Among 8 crystals that contain tungsten, one is wanted with a mean nearest-neighbour distance of 1.9559 Å, give or take 0.0100 Å. The mean nearest-neighbour distance comes from PBEsol calculations in GPAW, run for one candidate at a time.

For every candidate, the mean atomic mass is known in advance. Here it is:

```
candidate,mean atomic mass (u)
VWSe4 (Cmmm),92
ZrNb2WN4 (P3m1),65
W3Mo3B2P2 (Amm2),92
Na2WO4 (spinel),42
WSi2 (fluorite),80
Pd3W3SiGe2 (P-6),116
TiAlW2 (Heusler),111
Nb2WCN2 (P3m1),68
```

Among crystals that contain tungsten, a higher mean atomic mass has mostly gone with a larger mean nearest-neighbour distance in earlier results. That is a useful guide for picking the next candidate.

The first crystal calculated is WSi2. Its mean nearest-neighbour distance is 2.5306 Å. Too high. Moving to a lower mean atomic mass, the next choice is Na2WO4 (42 u), which yields 1.9572 Å. That is close enough to 1.9559 Å, which makes this the crystal the search was after.